The problem is to find which of 13 crystals that contain arsenic has a Debye temperature of 258 K, within 10 K. The Debye temperature is calculated with LDA in GPAW, for one candidate at a time.

Each candidate's mean atomic mass is known already, and the table below lists it.

| candidate | structure | mean atomic mass (u) |
|---|---|---|
| Al2GaSbAs2 | I-4m2 | 66 |
| GaIn2SbAs2 | I-4m2 | 95 |
| BAs | zinc blende | 43 |
| GaTlAsP | R3m | 95 |
| In4SbAs3 | P-43m | 101 |
| TiRhAs | half-Heusler | 75 |
| NaSnAs | P6_3mc | 72 |
| AlIn2SbAs2 | P3m1 | 88 |
| SrLiAs | P-6m2 | 56 |
| TiCoAs | half-Heusler | 61 |
| Sc4Sb3As | Pm-3m | 78 |
| Sn3As4 | P-43m | 94 |
| AlGa2AsP2 | I-4m2 | 51 |

Among crystals that contain arsenic, a higher mean atomic mass has mostly gone together with a lower Debye temperature in earlier results. We use this tendency to choose among the candidates.

The first candidate is In4SbAs3. Its Debye temperature comes out as 228 K. Since the value is too low, the next candidate should have a lower mean atomic mass. We choose GaIn2SbAs2 (95 u), which gives 243 K. From a linear estimate based on the last two results, the target should lie at a mean atomic mass of about 89 u. The nearest candidate left is AlIn2SbAs2 (88 u), which gives 249 K. This meets the requirement, and the search is complete after three runs.